Among 10 crystals that contain bromine, we looked for a band gap of 0.5 eV to within 0.1 eV, calculating one candidate at a time with PBEsol in Quantum ESPRESSO.

Earlier calculations had given the formation energy for every candidate, as shown in the following table.

| candidate | structure | formation energy (eV/atom) |
|---|---|---|
| LaB2BrO4 | P-1 | -2.74 |
| CrCoBr4 | Cmmm | -0.56 |
| LaYBr6 | P-6 | -2.12 |
| LiBr | rock salt | -1.68 |
| NbBrN | Pmn2_1 | -0.93 |
| Cu4I3Br | P-43m | -0.28 |
| Cs2IBrO6 | Cm | -0.91 |
| SnPbBr2O | Immm | -1.09 |
| Cu4BrCl3 | P3m1 | -0.38 |
| RbPbI2Br | Pmmm | -1.17 |

Earlier results had shown that, for crystals that contain bromine, the formation energy and band gap mostly move in opposite directions, a higher formation energy going with a smaller band gap. This informed the choice. We started with RbPbI2Br, which gave 2.0 eV. Too high. The next candidate, Cu4BrCl3, had a higher formation energy of -0.38 eV/atom and came out at 0.5 eV. The result was within the tolerance, and the search ended with this crystal.